### Finding the thickness of a film with (100) faces that gives GeO2 (rutile) a chosen minimum direct gap

Using PBE in GPAW, I searched for the thickness of a film with (100) faces at which GeO2 (rutile) has a minimum direct gap of 2.2 eV, with a tolerance of 0.1 eV. The calculations were limited to the settings 4.5, 6.7, 8.9 and 11.2 Å. Any answer therefore refers to one of these values rather than to a point in between.

A first run was made at 11.2 Å, and the result is 1.7 eV.

The first run used the setting at one end of the available range, and the value it gave was too low. This meant that only the settings on one side of it were left to try, so the next run used 6.7 Å, which gave 2.2 eV. This is within the tolerance, so the search ended here.